The question is which of 10 crystals of four elements reaches a bulk modulus of 66.15 GPa, within 4.00 GPa. We answer it by calculating one candidate after the other with optPBE-vdW in VASP 6.6.1. We start from values of mean nearest-neighbour distance that were already calculated for every candidate:

| candidate | mean nearest-neighbour distance (Å) |
|---|---|
| ZnAlSbSe (R3m) | 2.5477 |
| Zn2AlAuTe4 (I-42m) | 2.6871 |
| NaZn2AlTe4 (I-42m) | 2.7115 |
| Zn3Be2Se4S (I-4m2) | 2.3537 |
| ZnAlSeN (R3m) | 2.1179 |
| Al2Si2TeS (P2/m) | 2.4130 |
| Sc2InCu3O6 (C2/m) | 1.9341 |
| TaNbBi2O8 (P2) | 2.0189 |
| Zn2AlAgTe4 (I-42m) | 2.6896 |
| SiBPN4 (R3) | 1.5025 |

We let earlier results for crystals of four elements guide the choice. In those, a larger mean nearest-neighbour distance mostly came with a lower bulk modulus. Our first candidate, Sc2InCu3O6, has a bulk modulus of 127.99 GPa. This is too high, so we turn to a crystal with a larger mean nearest-neighbour distance: Zn3Be2Se4S, whose mean nearest-neighbour distance is 2.3537 Å. It gives 64.88 GPa. The search is finished, since this crystal comes close enough to 66.15 GPa. It took two runs.